The question addressed by these HSE06 calculations in VASP 6.6.1 is at which volume per atom the pressure of NaCl (rock salt) equals 1.1 GPa, within a tolerance of 0.1 GPa. Runs can be performed at 21.237, 21.566, 21.915, 23.106 and 23.949 Å³, and at no settings in between.

The first run, at 21.237 Å³, gives 1.8 GPa.

At this point the result is too high. It is known that a smaller volume means a higher pressure. This points the search toward 21.566 Å³, where the value is 1.1 GPa. This is within the tolerance of the target, so the search ends here.